Search over biaxial strain in the (0001) plane for a target mean nearest-neighbour distance in BaSr2P2O8 (R-3m)

Which biaxial strain in the (0001) plane gives BaSr2P2O8 (R-3m) a mean nearest-neighbour distance of 1.7984 Å, within 0.0006 Å? Runs with PBE in Quantum ESPRESSO are used to find it. Runs are available only at 0, +1.5, +3 and +4.5 %.

The first run, at 0 %, gives 1.8031 Å. The starting setting was the most extreme one available. Its value exceeded the target. Settings on the far side do not exist, so the search moved the other way. With +3 %, the value is 1.7943 Å. A straight line through the last two runs reaches the target at about +1.6 %. The nearest available setting is +1.5 %. It gives 1.7982 Å. This is within the tolerance of the target, so the search stops.

The runs are summarized in the table below. They appear in the order in which they were carried out.

```
strain (%)  mean nearest-neighbour distance (Å)
0                                        1.8031
3                                        1.7943
1.5                                      1.7982
```